Search over biaxial strain in the (0001) plane for a target mean nearest-neighbour distance of Zr2SnC (P6_3/mmc)

The target was a mean nearest-neighbour distance of 2.528 Å, within 0.001 Å, for Zr2SnC (P6_3/mmc), to be reached by choosing the biaxial strain in the (0001) plane. The calculations were done with PET-OMat-S in UPET. No runs were possible at settings other than -1.5, -0.75, 0, +0.75 and +1.5 %.

The search began at 0 %, which gave 2.515 Å.

The last value was too low. The next setting, +1.5 %, was taken from the side indicated by the fact that stretching a crystal usually moves its atoms apart, and the run gave 2.528 Å. The run at +1.5 % gave 2.528 Å, close enough to 2.528 Å, so no further runs were made. The search took two runs.